Calculations with PBE in Quantum ESPRESSO 7.5 determine at which biaxial strain in the (001) plane the volume per atom of InP (zinc blende) reaches 27.01 Å³ within 0.04 Å³. Calculations are available only at -1, 0, +1 and +2 %.

We start at 0 %, which gives 26.52 Å³. The value so far is too low. Since stretching a crystal usually gives it more volume, the next setting is +2 %, which gives 27.00 Å³. This meets the target within tolerance, which ends the search.